AlN (P4_2/mnm) and pressure: a step-by-step search for a wanted volume per atom

Here we search for the pressure that brings the volume per atom of AlN (P4_2/mnm) to 11.16 Å³, to within 0.02 Å³. Each trial is a calculation with PBE in the unnamed code. Only -2, -1, 0, 0.3, 0.7, 1.5, 3 and 10 GPa are available as settings for the runs, and any answer must be chosen from among them.

We begin with a first run at 0 GPa, which gives 11.08 Å³.

Since the result so far is too low and since pressure lowers the volume per atom, the sensible next step is -1 GPa. Running it gives 11.15 Å³. The result lies within the tolerance, which means the search is finished. Reaching 11.16 Å³ took two runs.